We searched 10 crystals of four elements for a minimum direct gap of 1.25 eV within 0.10 eV, calculating one candidate at a time with r2SCAN in GPAW 26.7.0. These calculations use structures relaxed with PBEsol. Candidates and their mean atomic mass, known beforehand:

| candidate | structure | mean atomic mass (u) |
|---|---|---|
| Ti2AlTlS6 | Pmm2 | 51.9 |
| BaLiGaP2 | I-4m2 | 55.2 |
| Y2GaBN4 | P3m1 | 39.3 |
| BaHfSO2 | P4/mmm | 76.0 |
| Ti2GaTlS6 | Pmm2 | 56.2 |
| Rb2Ca2BrCl5 | Cmmm | 50.8 |
| SnPb2TeSe2 | Imm2 | 136.4 |
| Al4Ga2SbAs5 | P3m1 | 62.0 |
| Li2ZrWO6 | R3 | 38.5 |
| Al2GaBiO6 | Pm | 42.9 |

Earlier results show that, for crystals of four elements, the minimum direct gap is mostly smaller when the mean atomic mass is higher. This guides which candidate comes next.

Starting with Al4Ga2SbAs5, the minimum direct gap comes out as 0.32 eV. Below the target, hence Al2GaBiO6 next, whose mean atomic mass of 42.9 u is lower. Result: 3.09 eV. From a straight line through the last two points, the mean atomic mass should be near 55.6 u. We choose BaLiGaP2, with 55.2 u, and obtain 0.76 eV. A straight line through the last two results puts the target at a mean atomic mass of about 52.6 u. Closest among those left is Ti2AlTlS6 (51.9 u), which gives 1.28 eV. This lies close enough to the target of 1.25 eV, which makes this crystal the answer.